Exercise: which of 14 crystals of space group Cm that contain nitrogen has a band gap of 3.29 eV, within 0.10 eV? The band gap is calculated with rSCAN in VASP 6.6.1, one candidate at a time. Structure relaxation was done earlier, with PBE.

Each candidate comes with a known mean atomic mass, shown in the table.

| candidate | mean atomic mass (u) |
|---|---|
| Sc3GaB2N6 | 25.85 |
| ZrHfN2 | 74.43 |
| ScAl2GaB2N6 | 22.86 |
| Sc2AlGaB2N6 | 24.36 |
| InB2N3 | 29.74 |
| AlGa2P2N | 40.40 |
| GaIn2BN4 | 45.78 |
| Al3GaB2N6 | 21.36 |
| AlB2N3 | 15.10 |
| AlBN2 | 16.45 |
| Al2In3BN6 | 41.11 |
| AlInB4N6 | 22.42 |
| ScIn5N6 | 58.59 |
| MgGe2PbN4 | 54.10 |

Earlier results for crystals of space group Cm that contain nitrogen show that those with a higher mean atomic mass mostly have a smaller band gap. We use this to choose the next candidate. First we calculate InB2N3. This gives 2.69 eV. The result lies below the target. So we turn to Al3GaB2N6, which has a lower mean atomic mass of 21.36 u. Its value is 3.58 eV. Fit a straight line to the last two results. The target then lies at a mean atomic mass of roughly 24.09 u. So we take Sc2AlGaB2N6, whose mean atomic mass is 24.36 u. It gives 2.50 eV. The value falls short of the target. Next is AlInB4N6, with a lower mean atomic mass, namely 22.42 u. The calculation gives 3.34 eV. This crystal is the one we were looking for.